The minimum direct gap of CdTe (zinc blende) as a function of thickness of a film with (110) faces

Using PBE in GPAW, we search for the thickness of a film with (110) faces at which CdTe (zinc blende) has a minimum direct gap of 1.40 eV, to within 0.03 eV. Calculations are available only at 4.7, 7, 9.4 and 11.7 Å.

Starting at 11.7 Å, we obtain 1.26 eV. At the extreme setting the first result was too low, which leaves settings on one side only. The next run, at 9.4 Å, gave 1.39 eV. This result lies within the tolerance, which ends the search after two runs.